We search 12 crystals of space group Pmm2 that contain ruthenium for a density of 14.60 g/cm³, within 0.20 g/cm³. Each candidate needs its own calculation. These use PBEsol in VASP. Each candidate comes with a known mean atomic mass. Here are the values.

\begin{tabular}{lr}
\hline
candidate & mean atomic mass (u) \\
\hline
CuRuWMo & 111 \\
Ru5Re3 & 133 \\
TaNbCo5Ru & 84 \\
AgIrRu2 & 126 \\
La2InRu6Si3 & 90 \\
TiAlRu6 & 85 \\
Al5Ni2AgRu & 51 \\
CoRhRu2 & 91 \\
Al4NiIrRu2 & 70 \\
Co6NiRu & 64 \\
TiNbAl2Ru4 & 75 \\
NiRu & 80 \\
\hline
\end{tabular}

For crystals of space group Pmm2 that contain ruthenium, earlier results link two properties. A higher mean atomic mass mostly comes with a higher density. We pick candidates with this in mind.

We begin with CuRuWMo, which gives 13.19 g/cm³. Too low. We move to a higher mean atomic mass and choose AgIrRu2 (126 u). The result is 14.56 g/cm³. This is the crystal we were looking for. The search stops here.